Among 9 crystals of four elements, one with a minimum direct gap of 3.382 eV within 0.070 eV is the goal. We compute the minimum direct gap candidate by candidate with LDA+U in SIESTA 5.4.2. The structures we use had previously been relaxed with a different method, PBEsol. Each candidate's mean atomic mass is known in advance, as the following table shows.

```
candidate           mean atomic mass (u)
Sr2TiPbO6 (P4/mmm)                  52.6
Mg4ZrSnO8 (P2/m)                    31.1
ZrTi2Pb3O9 (Pmm2)                   63.5
Sr2ZrTiO6 (Pmm2)                    41.0
Mg4TiSnO8 (P2/m)                    28.0
Li2TaAsO6 (R-3)                     36.6
Ba2TiSnO6 (Pmm2)                    53.7
BaSn2PbO6 (I4mm)                    67.8
Mg4HfSnO8 (P2/m)                    37.3
```

For crystals of four elements, earlier results link a higher mean atomic mass to a smaller minimum direct gap in most cases, and the search relies on this link. For the first candidate, ZrTi2Pb3O9, the calculation gives 2.769 eV. Since the value is too low, the search moves to Ba2TiSnO6, whose mean atomic mass is lower at 53.7 u. Its result is 2.223 eV. The result for Ba2TiSnO6 moves away from the target, against the rule of thumb, so the mean atomic mass is not all that matters. The search goes on. Since the value is too low, the search moves to Li2TaAsO6, whose mean atomic mass is lower at 36.6 u. Its result is 3.139 eV. A straight line through the last two results puts the target at a mean atomic mass of about 32.1 u. Of the candidates left, Mg4ZrSnO8 comes nearest with 31.1 u, and it gives 3.402 eV. This crystal is the one the search looks for, so the search ends.